# Lattice parameter c of AlBN2 (P3m1) as a function of pressure

The target is a lattice parameter c of 9.35 Å ± 0.01 Å for AlBN2 (P3m1). The required pressure is found from MACE-MPA-0 runs in MACE. The accessible settings are restricted to 0, 5, 10 and 20 GPa.

The first run, at 0 GPa, gives 9.37 Å. With the value too high, the next step follows from physics: pressure usually shortens the lattice parameters. Hence 10 GPa, giving 9.26 Å. With the target enclosed by 0 GPa and 10 GPa, the next run is at 5 GPa. The result is 9.31 Å. The neighbouring settings 0 GPa and 5 GPa bracket the target of 9.35 Å, but neither result is within tolerance. The closest is 0 GPa, with 9.37 Å. Linear interpolation between the two reaches the target at about 1.7 GPa.

The following table collects all runs above, in order of execution.

```
pressure (GPa)  c (Å)
0                9.37
10               9.26
5                9.31
```